# Setting the ionisation energy of MoS2 (P6_3/mmc) by number of layers

At which number of layers does the ionisation energy of MoS2 (P6_3/mmc) come to 5.274 eV, within 0.030 eV? Calculations with PBE in VASP answer this. The geometries used here come from an earlier relaxation with PBE+D3(BJ). Only the settings 1, 2, 3 and 5 layers can be run.

The first run, at 5 layers, gives 5.223 eV. The extreme setting used first gave a value below the target, so the search continues on one side only, with 2 layers. The result is 5.412 eV.

With the target between the results at 2 layers and 5 layers, the intermediate setting 3 layers is run next and gives 5.291 eV. The result meets the target of 5.274 eV within tolerance. The search ends after three runs.